The task is to find, among 10 crystals that contain iron, a crystal with a net spin moment per atom of 1.51 μB give or take 0.05 μB. We work through the candidates one by one, using r2SCAN-L in VASP. Before these calculations, all structures were relaxed with PBEsol. From earlier calculations, we already know the density of states near the Fermi level of each candidate. The table below lists these values.

<table>
<tr><th>candidate</th><th>structure</th><th>DOS within 0.2 eV of the Fermi level (states/eV per atom)</th></tr>
<tr><td>Ba2FePbO6</td><td>Fm-3m</td><td>0.1</td></tr>
<tr><td>Fe2Ir7</td><td>P-31m</td><td>1.1</td></tr>
<tr><td>FeCo2Pd</td><td>P4/mmm</td><td>0.8</td></tr>
<tr><td>In2Fe4Co</td><td>R-3m</td><td>0.6</td></tr>
<tr><td>FeCo2Pt</td><td>P4/mmm</td><td>0.8</td></tr>
<tr><td>FeCoPdPt</td><td>Pmmm</td><td>0.5</td></tr>
<tr><td>FeCo2Ni</td><td>P4/mmm</td><td>0.8</td></tr>
<tr><td>Ca2FePbO6</td><td>I4/m</td><td>0.2</td></tr>
<tr><td>Ga2Fe4Co</td><td>R-3m</td><td>0.7</td></tr>
<tr><td>Sr2FePbO6</td><td>I4/m</td><td>0.2</td></tr>
</table>

For crystals that contain iron, earlier results point to a simple trend: the density of states near the Fermi level and the net spin moment per atom tend to rise together, so a higher density of states near the Fermi level mostly means a larger net spin moment per atom. That trend guides our choice. We begin with FeCoPdPt, which gives 1.39 μB. The value lies below the target, so we turn to In2Fe4Co, whose density of states near the Fermi level of 0.6 states/eV per atom is higher. It comes out at 1.50 μB. This is the crystal we were looking for.